## Determination of the biaxial strain in the (100) plane yielding a specified minimum direct gap for SiGe3 (P-4m2)

A minimum direct gap of 0.27 eV, within 0.03 eV, was sought for SiGe3 (P-4m2) by varying the biaxial strain in the (100) plane. All runs were performed with r2SCAN in the unnamed code. Runs are restricted to the settings -3, -2, -1 and 0 %.

The calculation at 0 %, the first of the series, gave 0.89 eV. With the first run placed at the end of the range and its value found to be too high, the settings on one side were excluded. The calculation at -2 % followed and gave 0.52 eV.

A straight line through the last two runs reaches the target at about -3.4 %. The nearest available setting, -3 %, gave 0.28 eV. The target of 0.27 eV was thus met within the tolerance, and no further runs were made.